The aim is to find, among 17 crystals that contain zinc, one with a band gap of 4.97 eV within 0.20 eV. Candidates are calculated one at a time with PBE in VASP. Structural relaxation had been carried out earlier with LDA, not with the method of these calculations. Known values of the mean atomic mass for the candidates are as follows.

```
candidate     structure  mean atomic mass (u)
ZnHg4Te5           Imm2                 150.6
MgZn3Cd2O6         P3m1                  45.1
Zn4WO7            F-43m                  46.4
MgHf2ZnO6            R3                  54.3
ZnCu               R-3m                  64.5
Zn2GeS4           I-42m                  47.4
MgZn3Sn2Se6        P31m                  77.6
MgZnF4             Cmmm                  27.6
MgZn3Pb2Se6        P31m                  92.4
Sc2ZnSiO6          I4/m                  27.9
Zn3CuO4            C2/m                  40.5
Cs2ZnPbBr6         Pmm2                 101.8
MnZnTe2             R3m                  93.9
ZnPt3        Cu3Au type                 162.7
ZnO            P4_2/mnm                  40.7
MgZnGe2O6            R3                  33.1
ZnCo6GeC2        P4/mmm                  51.6
```

The choice is guided by earlier results for crystals that contain zinc: in these, a higher mean atomic mass mostly accompanies a smaller band gap.

1. The calculation for MgZn3Cd2O6, the first candidate, gives a band gap of 0.29 eV.
2. This is too low, so a crystal with a lower mean atomic mass is taken next: MgZnF4, whose mean atomic mass is 27.6 u. It gives 5.08 eV.

This crystal is the one sought, and the search ends here.